The in-plane stress of HfTa4W2C7 (R3m) and the biaxial strain in the (0001) plane that delivers it

The aim here is to find the biaxial strain in the (0001) plane at which HfTa4W2C7 (R3m) has an in-plane stress of 7.372 GPa, give or take 0.900 GPa, using calculations with r2SCAN in VASP 6.6.1. Only certain settings are open to the calculations here, namely -1.5, -0.75, +0.75 and +1.5 %.

We begin at -0.75 %, which yields -4.425 GPa. Because more stretching needs more tensile stress, a value that is too low points towards +0.75 %. Running that setting yields 4.271 GPa.

If the last two results are joined by a straight line, the target lies at about +1.28 %. The nearest setting available, +1.5 %, gives 7.710 GPa. This falls within the tolerance of the target, and the search ends after three runs.